### Tin-doped crystals: selection by substitution energy

Calculations with PET-OMat-S in UPET 0.3.1 are made for one candidate after another, to find which of 8 tin-doped crystals has a substitution energy of 3.065 eV within 0.200 eV.

The table below lists the distance to the site's neighbours for each candidate, taken from earlier calculations.

```
candidate    crystal structure                             defect  mean distance to neighbours (Å)
Ga2InBAs4                   Pm         Sn-doped, cell of 32 atoms                           2.7046
Al3Ga3As4P2               P3m1         Sn-doped, cell of 36 atoms                           2.6102
FeSi                 CsCl type         Sn-doped, cell of 32 atoms                           2.4912
Al5BiSb4                 I-4m2         Sn-doped, cell of 50 atoms                           2.6502
Ti2Br3Cl3                    –  Sn-doped, sheet, cell of 32 atoms                           2.8529
ScAlN2                   P-3m1         Sn-doped, cell of 48 atoms                           2.2100
SiO2                    P6_322         Sn-doped, cell of 36 atoms                           1.9355
GaCuI4                     I-4         Sn-doped, cell of 30 atoms                           2.9416
```

Previous calculations on tin-doped crystals show a tendency for the substitution energy to be lower when the distance to the site's neighbours is larger, and this informs the selection.

The calculation for Sn-doped Al3Ga3As4P2, the first candidate, gives a substitution energy of 1.480 eV. Since the result is too low, Sn-doped ScAlN2 is chosen next for its smaller distance to the site's neighbours of 2.2100 Å. The result is 5.310 eV. A straight line through the last two results puts the target at a distance to the site's neighbours of about 2.4446 Å. Of the candidates left, Sn-doped FeSi comes nearest (2.4912 Å), and it gives 2.986 eV. The crystal therefore meets the requirement, and the search stops after three runs.